Tuning the mean nearest-neighbour distance of CdO (rock salt) through the share of Cd replaced by Zn

For CdO (rock salt), the share of Cd replaced by Zn is varied until the mean nearest-neighbour distance reaches 2.245 Å within 0.010 Å. Each run is a PBE calculation in VASP 6.6.1. Results are available for 0, 25, 50, 75 and 100 %, and nowhere in between.

Starting at 100 % gives a value of 2.169 Å.
Starting from an end of the range produced a value that was too low, so all remaining candidates lie on one side. Next in line is 50 %, with a result of 2.293 Å.
Drawing a straight line through the last two results puts the target near 69 %. The closest setting on offer, 75 %, gives 2.240 Å.
Since this lies within the tolerance of the target, no further runs are needed.

Below is a record of each run described so far, listed in the order in which it was carried out.

| share replaced (%) | mean nearest-neighbour distance (Å) |
|---|---|
| 100 | 2.169 |
| 50 | 2.293 |
| 75 | 2.240 |